### Finding a crystal with a target mean nearest-neighbour distance among crystals that contain yttrium

To find a mean nearest-neighbour distance of 2.18 Å, within 0.03 Å, among 10 crystals that contain yttrium, I ran WC calculations in GPAW for one candidate after another. For guidance, the table gives the known mean atomic mass of every candidate.

```
candidate                 mean atomic mass (u)
YNi2Ge2 (I4/mmm)                          70.3
YAl2N3 (P-3m1)                            30.8
YB2 (P6/mmm)                              36.8
LaYAl2O6 (P4/mmm)                         37.8
Cs2NaYF6 (Fm-3m)                          49.2
YScGaN3 (P3m1)                            40.9
YAlAs2 (P4/mmm)                           66.4
YN (rock salt)                            51.5
YGaO3 (cubic perovskite)                  41.3
YHg (R-3m)                               144.7
```

Earlier results for crystals that contain yttrium show that those with a higher mean atomic mass mostly also have a larger mean nearest-neighbour distance, and this is used to guide the choice of candidates.

The calculation for YNi2Ge2, the first candidate, gives 2.48 Å. The value is too high. Moving to a lower mean atomic mass, the next candidate was YScGaN3, with 40.9 u, and it gave 2.24 Å. Draw a straight line through the last two points. It reaches the target at a mean atomic mass of roughly 33.5 u. YAl2N3, at 30.8 u, is the closest match left. It gives 2.14 Å. A linear estimate from the last two results points to a mean atomic mass near 34.8 u. The closest remaining candidate is YB2, at 36.8 u, which gives 2.16 Å. The target is met by YB2, with 2.16 Å. In total, four runs were needed.